# Finding a crystal with a set maximum atomic spin moment among crystals that contain manganese

To find the crystal among 15 crystals that contain manganese whose maximum atomic spin moment is 4.27 μB, within 0.10 μB, the candidates were calculated one by one with SIESTA at the vdW-DF-cx level. The table below gives the density of states near the Fermi level for each candidate, taken from earlier calculations.

| candidate | DOS within 0.2 eV of the Fermi level (states/eV per atom) |
|---|---|
| MnAu2 (I4/mmm) | 0.3 |
| MnAuSb (half-Heusler) | 0.5 |
| TiMnCo2 (Heusler) | 0.5 |
| V2MnFe (P4/mmm) | 1.0 |
| Mn4Te3Se (P4mm) | 0.8 |
| Mn2NiPt (Pmmm) | 0.6 |
| RbMnCuN2 (P-4m2) | 0.5 |
| MnPtSb (half-Heusler) | 0.3 |
| Mn2CoNi (P2/m) | 1.6 |
| MnNiPdPt (Pmmm) | 0.9 |
| MnCo (CsCl type) | 0.9 |
| MnZnO2 (P-6m2) | 0.1 |
| MnFeCoPd (Pmmm) | 0.9 |
| MnNi (CsCl type) | 0.8 |
| MnNiSb (half-Heusler) | 0.2 |

Since earlier results for crystals that contain manganese show that a higher density of states near the Fermi level generally comes with a smaller maximum atomic spin moment, this was used as a guide in the search.

Starting with Mn2NiPt, the maximum atomic spin moment comes out as 3.73 μB. The value is below the target, so the search moves to a candidate with a lower density of states near the Fermi level. This is MnAuSb, whose density of states near the Fermi level is 0.5 states/eV per atom, and it gives 4.28 μB. This value is sufficiently close to the target, so this crystal is the one the search was aiming for.